The task was to find the share of Se replaced by S that brought the bulk modulus of InCuSe2 (I-42d) to 66.7 GPa, within 0.6 GPa. Each run was an r2SCAN calculation done in the unnamed code. We restricted ourselves to 0, 25, 50, 75 and 100 %, because no calculations could be carried out at any other setting.

We started at 100 % and got 73.6 GPa.

We had started at one end of the range, and the result there was already too high. Because no setting lay further out on that side, the search could only continue in the other direction. The next run used 75 % and returned 70.2 GPa.

Using a linear estimate from the last two runs, we expected the target at about 49 %. The run at 50 %, the nearest available setting, gave 67.0 GPa.

That was close enough, and the search ended here.